Search over pressure for a target Young's modulus in BP (zinc blende)

The question for this part of the work was at what pressure the Young's modulus of BP (zinc blende) comes to 439.78 GPa, within 4.00 GPa. We answered it with PBE calculations in Quantum ESPRESSO. The calculations could only be carried out at 0, 5, 10 and 20 GPa, so the answer has to be read from these settings.

We began at 10 GPa and obtained 405.75 GPa. Since the value was below the target and one run alone gave no indication of direction, we tried 0 GPa next and obtained 364.63 GPa. Following a straight line through the previous two results, we expected to meet the target at about 18.3 GPa. The closest available setting, 20 GPa, gave 439.16 GPa. That is close enough to the target of 439.78 GPa, and no further runs were needed.